## Screening point defects in crystals that contain oxygen for a target maximum gap near the Fermi level

We search 12 point defects in crystals that contain oxygen for one with a maximum gap near the Fermi level of 2.5 eV (to within 0.1 eV), calculating candidates one by one with optB88-vdW in SIESTA. From earlier calculations, the candidates have the following values of distance to the site's neighbours.

\begin{tabular}{lrrr}
\hline
candidate & crystal structure & defect & mean distance to neighbours (Å) \\
\hline
BaSrTi2O6 & Amm2 & 16.7\% P & 2.5323 \\
LaRhO3 & Pnma & 25\% Sr & 2.6214 \\
TlSbO2 & P4mm & 12.5\% Zn, −2.25\% biaxial strain in the (001) plane & 2.0663 \\
Hf2GeSnO6 & – & Nb-doped, sheet, cell of 30 atoms & 2.0622 \\
SiO2 & C2/c & Ge-doped, cell of 24 atoms & 1.7626 \\
SrCu2O2 & I4\_1/amd & 25\% Cd & 2.2901 \\
ZnCdO2 & P3m1 & La-doped, cell of 36 atoms & 2.2776 \\
Zr3SiO8 & Cmmm & Nb-doped, cell of 24 atoms & 2.0853 \\
NaBiO3 & R-3 & Li-doped, cell of 30 atoms & 2.3207 \\
Ba2LiInO4 & P4/mmm & 12.5\% La & 2.6653 \\
HfO2 & P2\_1/c & 6.25\% N & 2.2391 \\
SnPbO2 & Imma & 25\% Al & 1.8787 \\
\hline
\end{tabular}

Earlier results for point defects in crystals that contain oxygen show that those with a larger distance to the site's neighbours mostly have a smaller maximum gap near the Fermi level, which guides our choice among them. Starting with Ge-doped SiO2, we obtain a maximum gap near the Fermi level of 4.8 eV. The result is above the target. Next is La-doped ZnCdO2, with a larger distance to the site's neighbours of 2.2776 Å, giving 0.3 eV. A straight line through the last two results puts the target at a distance to the site's neighbours of about 2.0258 Å. The closest remaining candidate is Nb-doped Hf2GeSnO6 (2.0622 Å), which gives 2.5 eV. The search ends here, since this crystal is the one that matches 2.5 eV.